A target Drude plasma energy among crystals that contain chromium

There are 10 crystals that contain chromium to choose from, and the target is a Drude plasma energy of 5.779 eV, within 0.100 eV. Each candidate gets its own PBEsol calculation in Quantum ESPRESSO.

Earlier calculations already give the volume per atom of each candidate, as the table shows.

\begin{tabular}{lr}
\hline
candidate & volume per atom (Å³) \\
\hline
CrP2 (P6/mmm) & 12.575 \\
CrWCN (P3m1) & 9.153 \\
VCr (P4/nmm) & 11.931 \\
VCr (CsCl type) & 11.908 \\
CrFe (CsCl type) & 10.849 \\
CrMo (Cmmm) & 13.368 \\
VCr (P4/mmm) & 11.946 \\
TiCrCN (R3m) & 8.956 \\
CrB2 (P6/mmm) & 7.353 \\
VCrB4 (Immm) & 7.498 \\
\hline
\end{tabular}

Among crystals that contain chromium, a larger volume per atom has mostly gone together with a higher Drude plasma energy in earlier results, and that pattern guides the search.

To begin, VCrB4 is calculated. Its Drude plasma energy is 4.548 eV. To bring the value up, a crystal with a larger volume per atom is chosen: TiCrCN, at 8.956 Å³. It gives 4.708 eV. Since the value is below the target, CrFe follows, its volume per atom of 10.849 Å³ being larger. It returns 5.720 eV. That matches the target of 5.779 eV, so this crystal is the one sought.